## Screening of films that contain arsenic for a target ionisation energy

Which of 14 films that contain arsenic has an ionisation energy of 5.310 eV within 0.040 eV? To answer this, the ionisation energy was calculated candidate by candidate using PBE in GPAW. The structures used in these calculations had previously been relaxed with r2SCAN. Values of the band gap from earlier calculations are collected below for all candidates.

| candidate | crystal structure | film | band gap (eV) |
|---|---|---|---|
| Ga3Sb2As(010) | Imm2 | 19.0 Å | 0.32 |
| KSn2AsBr2(11-20) | P-6m2 | 8.3 Å | 0.63 |
| Al3AsPN(11-20) | P3m1 | 5.5 Å | 0.65 |
| AlGaInAs3(11-20) | P3m1 | 8.2 Å | 1.21 |
| In3As2N(100) | I-4m2 | 4.1 Å | 0.30 |
| AlGa2SbAs2(100) | I-4m2 | 8.2 Å | 0.78 |
| AlGaBAs3(11-20) | P3m1 | 3.8 Å | 1.67 |
| PbSbAsO6(11-20) | P312 | 5.2 Å | 2.93 |
| Al4GaAs5(010) | Cm | 4.0 Å | 1.92 |
| In3AsPN(010) | Cm | 8.1 Å | 0.85 |
| Al2GaSb2As(010) | Imm2 | 6.4 Å | 0.18 |
| Al2InAs3(11-20) | P3m1 | 8.2 Å | 1.23 |
| Al2SbAs(110) | – | 9 Å, As at the surface | 0.92 |
| Al2GaAs3(010) | Imm2 | 12.2 Å | 1.10 |

The choice of candidates relied on earlier results for films that contain arsenic, in which the ionisation energy is mostly higher where the band gap is larger.

1. The first candidate is AlGaInAs3(11-20), with an ionisation energy of 4.990 eV.
2. Since the value falls short of the target, AlGaBAs3(11-20) was taken next because of its larger band gap of 1.67 eV. The result is 5.311 eV.

With this result within the tolerance, the search is complete. It required two runs.